The question is: what volume per atom brings the pressure of CdTe (rock salt) to -6.3 GPa, to within 0.4 GPa? The calculations use r2SCAN+D4 in VASP 6.6.1. Only the following settings can be used in a run: 26.664, 27.22, 27.775, 31.545 and 32.922 Å³.

We start at 31.545 Å³. The result is -5.1 GPa.

The next run uses 32.922 Å³ and gives -6.2 GPa. This choice follows from two facts: the value so far is too high, and a smaller volume means a higher pressure. This lies within the tolerance around the target, and the search is complete after two runs.